# Finding a crystal with a chosen bulk modulus among crystals of four elements

Here we have 14 crystals of four elements, and we look for one with a bulk modulus of 170.55 GPa, within 6.00 GPa. The bulk modulus is calculated for one candidate at a time with SevenNet-0+D3(BJ) in SevenNet.

Here is the volume per atom for each candidate, as found in earlier calculations:

```
candidate    structure  volume per atom (Å³)
Ga3InTe2Se2       P3m1                 28.28
Si4SN4O             Cm                 12.43
SbI3Cl3F5           P1                 26.57
NbSbN2Cl2          R3m                 17.88
BiSbTe2Se       P2_1/m                 30.87
HfSn3SeS7         P3m1                 22.42
Bi3SbTe4S2          Cm                 30.22
ScAl2Cu3O6        C2/m                 10.79
In2CuAgS4         Ama2                 22.59
ScGa2InO6           Cm                 12.18
Y4Zr3HfO14        R-3m                 13.25
K3NaS2O8         P-3m1                 14.61
ScAl6InN8         R-3m                  9.09
GaIn3TeSe3          Cm                 29.67
```

For crystals of four elements, a larger volume per atom mostly goes with a lower bulk modulus, as earlier results show. That helps us decide which candidate to try.

For In2CuAgS4, the first one we try, the bulk modulus is 57.87 GPa. The value is below the target. We move to a smaller volume per atom and pick ScAl6InN8, with 9.09 Å³, which gives 221.77 GPa. Following a straight line through the two latest results, we want a volume per atom near 13.31 Å³. Y4Zr3HfO14, with 13.25 Å³, is the closest one left. It gives 170.53 GPa. This crystal matches the target of 170.55 GPa, so we are done after three runs.